# Selection of a candidate from crystals of space group Imm2 on the basis of formation energy

We sought, among 11 crystals of space group Imm2, a crystal with a formation energy of -0.1791 eV/atom, within 0.0200 eV/atom. The formation energy was calculated for one candidate at a time with PBEsol in CP2K 2026.2. The mean nearest-neighbour distance of each candidate, as known from earlier calculations, is listed in the table below.

| candidate | mean nearest-neighbour distance (Å) |
|---|---|
| Al5As4P | 2.4407 |
| AlIn2SbAs2 | 2.6222 |
| In3Sb2P | 2.6592 |
| GeSb2Te2Se2 | 2.7486 |
| CoNiRuSi6 | 2.3253 |
| TaNbP2 | 2.5185 |
| CoIrRuSi6 | 2.3146 |
| Ga2B3PN4 | 1.7714 |
| HfTiW2Mo2 | 2.7806 |
| PtSnSe2S2 | 2.4756 |
| HfTaW2Mo2 | 2.7838 |

The choice of the next candidate draws on earlier results for crystals of space group Imm2, in which a larger mean nearest-neighbour distance was mostly accompanied by a higher formation energy.

1. We began with HfTaW2Mo2, obtaining a formation energy of -0.0622 eV/atom.
2. Being above the target, this result points to a smaller mean nearest-neighbour distance. In3Sb2P, with 2.6592 Å, was therefore calculated next and gives -0.0930 eV/atom.
3. Joining the last two points by a straight line suggests a mean nearest-neighbour distance of roughly 2.3109 Å. We therefore calculated CoIrRuSi6 (2.3146 Å), the closest of those left, obtaining -0.4592 eV/atom.
4. From the last two results, a linear estimate gives a mean nearest-neighbour distance of approximately 2.5782 Å. Among the candidates not yet calculated, AlIn2SbAs2 (2.6222 Å) is nearest, and its value is -0.1688 eV/atom.

The search thus ends with this crystal, whose value agrees with the target of -0.1791 eV/atom within the tolerance.